**Which of the films with (110) faces has the wanted ionisation energy**

We are looking for a crystal among 11 films with (110) faces whose ionisation energy is 4.99 eV, give or take 0.06 eV. Each candidate is calculated separately with PBEsol+D3 in GPAW. Before running these calculations, we relaxed all structures with PBEsol. Here are the band gaps of the candidates, all from earlier calculations.

| candidate | crystal structure | film | band gap (eV) |
|---|---|---|---|
| BAs(110) | zinc blende | 10.1 Å | 0.391 |
| InSb(110) | – | 9 Å, Sb at the surface | 0.703 |
| GaSb(110) | zinc blende | 17.3 Å | 0.407 |
| BP(110) | zinc blende | 16.0 Å | 0.276 |
| BPC2(110) | – | 11 Å, B at the surface | 0.372 |
| ZnS(110) | zinc blende | 7.6 Å | 2.462 |
| Na2ZnGeO4(110) | C222_1 | 10.9 Å | 2.679 |
| GaN(110) | zinc blende | 7.9 Å | 1.611 |
| MgSe(110) | zinc blende | 10.5 Å | 2.659 |
| SiC(110) | zinc blende | 15.4 Å, H-capped | 1.594 |
| ZnSnP2(110) | I-42d | 4.0 Å | 1.113 |

We can use a trend from earlier results here. For films with (110) faces, those with a larger band gap mostly also have a higher ionisation energy.

First we calculate MgSe(110) and get 6.28 eV.

To bring the result down, we choose BAs(110), whose band gap of 0.391 eV is smaller. Its result is 5.05 eV.

This is the crystal we were looking for, so the search stops here.